# Selecting among single layers by minimum direct gap

Which of 9 single layers has a minimum direct gap of 1.94 eV, within 0.05 eV? To answer this, the minimum direct gap is calculated with r2SCAN+D3(BJ) in the unnamed plane-wave code for one candidate after another.

Previous calculations provide the mean nearest-neighbour distance for all candidates, summarised here.

```
candidate  mean nearest-neighbour distance (Å)
Al2Se5                                    2.41
Cu2SO4                                    1.59
Bi2Te3                                    3.09
Ga4Se3S                                   2.41
WSeS                                      2.44
SiSbTe3                                   2.59
PbF4                                      2.04
AsSe2                                     2.37
InSbSe3                                   2.76
```

For single layers, earlier results indicate that the minimum direct gap is mostly smaller where the mean nearest-neighbour distance is larger. The choice of candidates follows this trend. The search begins with InSbSe3. Its minimum direct gap is 1.51 eV. That is too low. A candidate with a smaller mean nearest-neighbour distance is needed, so WSeS (2.44 Å) comes next and gives 1.83 eV. A linear estimate puts the target at a mean nearest-neighbour distance of about 2.33 Å. Of the remaining crystals, AsSe2 comes closest with 2.37 Å, and its calculation gives 2.21 eV. Since the value is too high, the next choice is Al2Se5, with a larger mean nearest-neighbour distance of 2.41 Å. The result is 1.92 eV. The result lies within the tolerance, which makes this the crystal the search set out to find.